## Setting the mean nearest-neighbour distance of AlCu3Ag4 (Pmm2) by means of biaxial strain in the (100) plane

Runs with LDA in CP2K are used to find the biaxial strain in the (100) plane at which AlCu3Ag4 (Pmm2) reaches a mean nearest-neighbour distance of 2.603 Å. A deviation of up to 0.002 Å is accepted. Calculations are available only at 0, +1, +2 and +3 %.

The first run is at +3 %. It gives 2.637 Å.
A result that is too high calls for a change of setting. The change is chosen because stretching a crystal usually moves its atoms apart. +1 % is taken next. It yields 2.610 Å.
Further in the same direction lies 0 %. The run there gives 2.598 Å.
The target is 2.603 Å. It lies between the results of 0 % and +1 %, which are next to each other. Neither is close enough. The best available setting is 0 %, giving 2.598 Å. Interpolating between the two gives about +0.4 %.